Using GFN1-xTB in tblite, we searched for the pressure that brings the lattice parameter c of GeSnC14 (P-4m2) to 3.8424 Å, with a tolerance of 0.0050 Å. The calculations could only be carried out at 0, 4, 8 and 16 GPa, so the answer has to be read from these settings.

We began at 0 GPa and obtained 3.8846 Å. Since pressure usually shortens the lattice parameters, and the value found so far was too high, the search shifted to 8 GPa, where the result was 3.8579 Å. Following a straight line through the previous two results, we expected to meet the target at about 12.6 GPa. The closest available setting, 16 GPa, gave 3.8335 Å. The search ended without a setting that meets the tolerance. The target of 3.8424 Å lies between the results for the neighbouring settings 8 GPa and 16 GPa, but neither comes close enough, and the nearer of the two is 16 GPa with 3.8335 Å. A straight line between the two results reaches the target at about 13.1 GPa.